This search asks which pressure gives Pd2Si (P-62m) a lattice parameter a of 6.4605 Å, within 0.0030 Å. The calculations are done with PBEsol in the unnamed plane-wave code. Runs can be done at 0, 2.5, 5 and 7.5 GPa, but not at any setting in between or beyond.

A first calculation at 7.5 GPa yields 6.4276 Å. So far the value is too low. Since pressure usually shortens the lattice parameters, the next setting to try is 2.5 GPa, which gives 6.4614 Å. This result is close enough, so no further runs are needed. For exactly 6.4605 Å, interpolation between the runs gives a setting of about 2.63 GPa.